## Finding a crystal with a chosen electron affinity among films with (001) faces that contain oxygen

The question is which of 8 films with (001) faces that contain oxygen has an electron affinity of 6.7 eV, to within 0.1 eV. To answer it, we calculate the electron affinity candidate by candidate, using PBE in CP2K.

Here is the band gap for each candidate, as found in earlier calculations:

| candidate | crystal structure | film | band gap (eV) |
|---|---|---|---|
| TaNO(001) | C2/m | 6.4 Å | 2.0 |
| Hf3Ti2O10(001) | – | 8 Å, Ti at the surface | 2.1 |
| ZrGeO4(001) | I4_1/a | 10.5 Å | 3.6 |
| YNbO4(001) | P2/c | 5.3 Å | 4.1 |
| GeSnO4(001) | P2_1/c | 5.0 Å | 0.8 |
| HfGeO4(001) | I4_1/a | 10.4 Å | 3.5 |
| ScInO3(001) | C2/m | 6.6 Å | 2.5 |
| LaNbO4(001) | I4_1/a | 11.7 Å | 3.9 |

For films with (001) faces that contain oxygen, a larger band gap mostly goes with a smaller electron affinity, as earlier results show. That helps us decide which candidate to try. Our first candidate, YNbO4(001), gives 3.2 eV. That is too low, so next we try a crystal with a smaller band gap: GeSnO4(001), whose band gap is 0.8 eV. It gives 6.7 eV. We have found our crystal, so the search is finished.